# Determination of the biaxial strain in the (0001) plane at which AlBAs2 (R3m) attains a specified volume per atom

At which biaxial strain in the (0001) plane does the volume per atom of AlBAs2 (R3m) come to 17.869 Å³, to within 0.060 Å³? This is answered here by PBEsol calculations using GPAW. Runs are limited to the following settings: -2, -1, 0, +1 and +2 %.

The initial run is carried out at +1 % and gives 18.463 Å³. A value that is too high has been obtained up to this point. Given that stretching a crystal usually gives it more volume, the next run is made at 0 %. The result is 18.170 Å³. The last two runs, joined by a straight line, put the target at roughly -1.0 %. The run is made at -1 %, the nearest available setting, and gives 17.878 Å³. Agreement with the target within the tolerance is reached, and the search is closed, three runs having been made.